This section determines the pressure for which the lattice parameter b of Ni4PdPt3Si8 (Pm) is 3.3680 Å within 0.0040 Å. All runs use PBEsol in VASP. Runs are available at 0, 5, 10 and 20 GPa and at no intermediate or further settings.

A first run at 0 GPa results in 3.4588 Å.
The result so far is too high. Since pressure usually shortens the lattice parameters, the next run used 5 GPa, which gave 3.4301 Å.
A straight line through the last two runs reaches the target at about 15.8 GPa. The nearest available setting is 20 GPa, which gives 3.3702 Å.
This is sufficiently close to the target of 3.3680 Å, so the search ends after three runs.

The table below records each of the runs described above in the sequence in which they were carried out.

```
pressure (GPa)   b (Å)
0               3.4588
5               3.4301
20              3.3702
```